### Finding the pressure that gives TaW3S8 (Pmm2) a target mean nearest-neighbour distance

We look for the pressure at which TaW3S8 (Pmm2) has a mean nearest-neighbour distance of 2.4086 Å, within 0.0010 Å, and run PBE+D3(BJ) calculations in VASP 6.6.1 to find it. The data set contains runs at 0, 2, 4 and 8 GPa only.

We start at 0 GPa and obtain 2.4150 Å. The value so far is too high. Since pressure usually brings the atoms closer together, the search moves to 4 GPa, which gives 2.4025 Å. Drawing a straight line through the last two results, we expect the target at about 2.0 GPa. The run at 2 GPa, the nearest option, yields 2.4084 Å. This lies within the tolerance, so the search stops.